The biaxial strain in the (10-10) plane at which SiO2 (P6_222) reaches a target mean nearest-neighbour distance

For SiO2 (P6_222), we search for the biaxial strain in the (10-10) plane that brings the mean nearest-neighbour distance to 1.6212 Å. A result within 0.0007 Å counts as a match. The method is PBEsol, and the program is VASP 6.6.1. Only the following settings are possible for the runs: -1.2, 0, +1.2 and +2.4 %.

The first result, at −1.2 %, is 1.6121 Å. The value so far is too low. We know that stretching a crystal usually moves its atoms apart. So the next run used 0 %. It gave 1.6169 Å. Fitting a straight line to the last two runs, we expect the target at about +1.1 %. We run at +1.2 %, as close as we can get. The result is 1.6210 Å. This result is within the tolerance. The search took three runs in total.